Among 11 crystals of space group Cm that contain sulfur, the aim was a density of 6.04 g/cm³ to within 0.10 g/cm³. Each candidate was calculated in turn with rVV10 in the unnamed code. The known mean atomic mass of all candidates is given below.

```
candidate	mean atomic mass (u)
WPbSe2S2	102
W2Mo2Te5Se2S	116
Ti3TeS5	48
Hg3BiSbS2Cl8	85
Li3AlGa2Se3S3	43
WGeSe2S2	80
WSnSe2S2	87
ZrTiSe2S2	60
AlGa2In3Se3S3	70
Sn3Pb3Te3SeS2	125
ReMo3Se2S6	69
```

The choice was guided by earlier results for crystals of space group Cm that contain sulfur: a higher mean atomic mass mostly went with a higher density.

The first candidate was Li3AlGa2Se3S3, with a density of 3.93 g/cm³. The result was below the target, so Hg3BiSbS2Cl8 came next, at a higher mean atomic mass of 85 u. It gave 5.20 g/cm³. Following a straight line through the last two points to a mean atomic mass of about 113 u, we chose W2Mo2Te5Se2S (116 u). The result was 7.91 g/cm³. A linear estimate from the last two results gave a mean atomic mass of about 95 u. The closest remaining candidate was WPbSe2S2 (102 u), which gave 6.66 g/cm³. From a straight line through the two latest results, the target lay near a mean atomic mass of 95 u. We took WSnSe2S2, at 87 u, and obtained 6.02 g/cm³. This was the crystal being looked for, and the search ended there.